This page records a search for the share of Sn replaced by Pb that gives Sn (I4_1/amd) a density of 7.120 g/cm³, within 0.200 g/cm³. All runs were made with r2SCAN in the unnamed code. Only the settings 0, 25, 50, 75 and 100 % can be used for the runs.

The first run is made at 25 %, and 8.074 g/cm³ is obtained.

Too high a value is found, but one run does not show the direction. A second run at 0 % gives 7.139 g/cm³. This result is accepted, as it falls within the tolerance of the target. The search required two runs.